We search 11 crystals that contain gallium for a minimum direct gap of 2.68 eV, within 0.10 eV, using HSE03 calculations in the unnamed code, one candidate after another. The crystal structures were relaxed beforehand with PBEsol, a different method from the one used for these values.

Known in advance is the mean atomic mass of each candidate, as listed here:

```
candidate     structure  mean atomic mass (u)
AlGa5SbAs5         P3m1                  72.7
Sc4GaN5            I4/m                  32.0
Sc2GaN3           P-3m1                  33.6
ScGa2Cu3O6         C2/m                  39.3
AlGa2As3           P3m1                  65.2
ScAlGaN3           P3m1                  30.6
GaP         zinc blende                  50.3
Al4GaB7N12         P3m1                  17.6
AlGaIn4As6         P3m1                  83.8
ZnGa2O4          spinel                  38.4
Y2ScGaN4            R3m                  43.6
```

To pick the next candidate, we use a trend seen in earlier results for crystals that contain gallium: a higher mean atomic mass mostly comes with a smaller minimum direct gap. Starting with ZnGa2O4, the result is 4.32 eV. The result is too high, so the search moves to a higher mean atomic mass. For AlGa2As3, with 65.2 u, the value is 1.53 eV. A straight line through the last two results puts the target at a mean atomic mass of about 54.2 u. Among the candidates left, GaP comes nearest (50.3 u), and it gives 2.70 eV. Here the search ends, since this is the crystal we wanted.